The minimum direct gap was to come to 2.551 eV, within 0.100 eV, for one of 10 crystals that contain potassium. The candidates were calculated singly with PBEsol in SIESTA. The structures used here came from an earlier relaxation with r2SCAN. The table below lists the known mean atomic mass of each candidate.

| candidate | mean atomic mass (u) |
|---|---|
| K3Ta2NbB2O12 (Amm2) | 39.3 |
| K3SiF7 (P4/mbm) | 25.3 |
| K2CO3 (P6_3/mmc) | 23.0 |
| K2CO3 (P2_1/c) | 23.0 |
| K2PdCl4 (P4/mmm) | 46.6 |
| K3Ag3As2 (R-3m) | 73.8 |
| KSn2BiO6 (P4/mmm) | 58.1 |
| KLaHf2O6 (Amm2) | 63.1 |
| K4CdAs2 (R-3m) | 59.8 |
| KLaZr2O6 (P4/mmm) | 45.6 |

Previous results for crystals that contain potassium indicated that the minimum direct gap mostly fell as the mean atomic mass rose, those with a higher mean atomic mass having a smaller minimum direct gap. The search followed this.

For K3SiF7, the first candidate, the minimum direct gap came out as 6.206 eV. Being too high, the result pointed to a higher mean atomic mass. KLaHf2O6 (63.1 u) was calculated next and gave 3.641 eV. Since the value exceeded the target, K3Ag3As2, with its higher mean atomic mass of 73.8 u, was taken next, giving 1.153 eV. Across three runs, the best result was 3.641 eV, obtained for KLaHf2O6. The results and the rule guiding the search indicated that the wanted crystal should have a mean atomic mass between 63.1 u and 73.8 u. Since no untried candidate lay in that range, the search was ended there.